Question: at which pressure does the lattice parameter a of ScGaIn2O6 (P-6m2) reach 3.4137 Å, within 0.0020 Å? We answer it with calculations using PBE in VASP 6.6.1. The available settings are 0, 2, 4, 6 and 8 GPa. There are no runs at any other setting.

At 8 GPa, the result is 3.3809 Å.

Current value: too low. The physics says that pressure usually shortens the lattice parameters, so the next setting is 4 GPa, and it yields 3.4030 Å.

Draw a straight line through the last two points: it hits the target near 2.1 GPa. We take 2 GPa, the closest setting, and get 3.4150 Å.

3.4150 Å at 2 GPa: on target. In total, three runs.